Finding the strain along [100] under uniaxial stress that gives TaV2W3 (Cmmm) a chosen mean nearest-neighbour distance

Calculations with LDA in VASP are used to find out at which strain along [100] under uniaxial stress the mean nearest-neighbour distance of TaV2W3 (Cmmm) equals 2.6066 Å, within 0.0006 Å. Only the following settings are available for runs: -1.5, -0.75, 0, +0.75 and +1.5 %.

A first calculation at -1.5 % yields 2.6016 Å.

Here stretching a crystal usually moves its atoms apart. With the value so far too low, that places the next run at -0.75 %, and the result there is 2.6038 Å.

The linear estimate from the last two runs is about +0.20 %. The nearest setting we can use is 0 %, and it yields 2.6064 Å.

This result is close enough to the target of 2.6066 Å, and we stop here after three runs.